Search among 14 crystals of space group Pmm2 that contain sulfur for a formation energy of -1.65 eV/atom, tolerance 0.05 eV/atom. Method: r2SCAN in VASP, one candidate per run. The table lists the mean nearest-neighbour distance for each candidate, from earlier calculations.

\begin{tabular}{lr}
\hline
candidate & mean nearest-neighbour distance (Å) \\
\hline
Cd2Ge2Te2SeS & 2.6658 \\
BePbSeS & 2.3759 \\
AlGaTeS2 & 2.3436 \\
Zn3CdTeSe2S & 2.4395 \\
ZnPbSeS & 2.5224 \\
Cd2Sn2TeSe2S & 2.8728 \\
HgPbSeS & 2.6853 \\
K2Al2TeSO2 & 2.1975 \\
Zr3TiS8 & 2.4387 \\
Zn3HgSe2S2 & 2.4063 \\
CdPbSeS & 2.6695 \\
HgSnTeS & 2.7461 \\
Mg2Cd2Te2SeS & 2.6125 \\
RbYSO & 2.4513 \\
\hline
\end{tabular}

The choice follows a trend seen in earlier results. For crystals of space group Pmm2 that contain sulfur, those with a larger mean nearest-neighbour distance mostly have a higher formation energy. HgSnTeS is calculated first and gives -0.18 eV/atom. Above target. Next candidate: AlGaTeS2, whose mean nearest-neighbour distance is smaller at 2.3436 Å. Result: -0.87 eV/atom. The result is above target. We move to a smaller mean nearest-neighbour distance and pick K2Al2TeSO2 (2.1975 Å). Result: -1.64 eV/atom. This is the crystal that was looked for. The search ends after three runs.